Search over biaxial strain in the (001) plane for a given mean nearest-neighbour distance of Zr2SiSnO8 (I-4m2)

This section determines, by CHGNet 0.3.0+D3(BJ) calculations in the chgnet package, the biaxial strain in the (001) plane that brings the mean nearest-neighbour distance of Zr2SiSnO8 (I-4m2) to 1.8586 Å with a tolerance of 0.0007 Å. Runs may be carried out at -1, 0, +1 and +2 %, and at no other settings.

The first run, at 0 %, gives 1.8498 Å.

It is known that stretching a crystal usually moves its atoms apart. With the present value too low, the search therefore moves to +2 %, which returns 1.8590 Å.

That lies within tolerance of the target of 1.8586 Å, and the search stops after two runs.

By interpolation between the calculated points, the value would equal 1.8586 Å at roughly +1.91 %.